### Which biaxial strain in the (010) plane gives the wanted in-plane stress for TiNbVMoSi4 (Pmm2)

The in-plane stress of TiNbVMoSi4 (Pmm2) should come to -6.053 GPa, within 0.500 GPa. I searched for the biaxial strain in the (010) plane that does this, using PBEsol in VASP. We can only run it at -2.4, -1.2, +1.2 and +2.4 %.

At +1.2 %, the result was 2.322 GPa.

The value is too high. From physics, more stretching needs more tensile stress. So the next run uses -1.2 %. The result is -2.885 GPa.

Drawing a straight line through the last two points gives about -2.7 %. The closest I could run was -2.4 %, which gave -6.295 GPa.

So -2.4 % does it, with -6.295 GPa. In total I needed three runs.